The task is to find the share of Hf replaced by Ta that brings the lattice parameter a of HfB2 (P6/mmm) to 3.109 Å, within 0.002 Å. Each run is a calculation with PET-OMAD-S in UPET. The allowed settings are 0, 25, 50, 75 and 100 %, and no others.

At 50 %, the calculation gives 3.097 Å.
The value falls short of the target. We do not yet know the direction of change, so a second run is made at 100 %. The result is 3.088 Å.
We moved away from the target. The next setting, 25 %, lies on the other side. There we get 3.109 Å.
That is close enough to 3.109 Å. No further run is needed.

The table below lists all runs described above. They appear in the order in which they were made.

| share replaced (%) | a (Å) |
|---|---|
| 50 | 3.097 |
| 100 | 3.088 |
| 25 | 3.109 |